Aim: find the biaxial strain in the (0001) plane at which MgTiO3 (R-3) has a mean nearest-neighbour distance of 1.8969 Å (tolerance 0.0020 Å). Method: PET-OMAD-S, run in UPET. Possible settings for the runs: -2, -1, 0, +1 and +2 % only.

Starting at -2 % gives 1.8817 Å.
The result is too low, and stretching a crystal usually moves its atoms apart. Moved to 0 % accordingly, which gives 1.8979 Å.
That meets the target of 1.8969 Å within tolerance. No further runs needed.